## A crystal with a chosen longitudinal speed of sound among crystals of space group P3m1 that contain sulfur

The question was which of 13 crystals of space group P3m1 that contain sulfur comes to a longitudinal speed of sound of 4.529 km/s, within 0.070 km/s. I calculated the longitudinal speed of sound one candidate at a time with PBE in VASP. I started from the known mean atomic mass of each candidate, listed in the table below.

| candidate | mean atomic mass (u) |
|---|---|
| MgZn3Te2S2 | 67.47 |
| Mg3Se2S | 43.82 |
| Mg4TeSe2S | 51.85 |
| CdZnS2 | 60.48 |
| MgCd3Te2S2 | 85.11 |
| Zn3TeSeS | 72.46 |
| Cd2SnSeS2 | 81.10 |
| Be3HgSeS3 | 50.35 |
| Cd4TeSeS2 | 90.04 |
| Zn4TeSe2S | 72.39 |
| Cd3TeSeS | 95.98 |
| Cd2HgSeS2 | 94.75 |
| Cd4Te2SeS | 101.98 |

For crystals of space group P3m1 that contain sulfur, earlier results show the mean atomic mass and longitudinal speed of sound mostly move in opposite directions: where the mean atomic mass is higher, the longitudinal speed of sound is mostly lower. That guided the choice.

For Mg3Se2S, the first one I calculated, the result was 5.012 km/s.

This was too high, which called for a higher mean atomic mass. I chose CdZnS2 at 60.48 u, and the result was 4.529 km/s.

That matches 4.529 km/s, so this crystal is the one the search was after.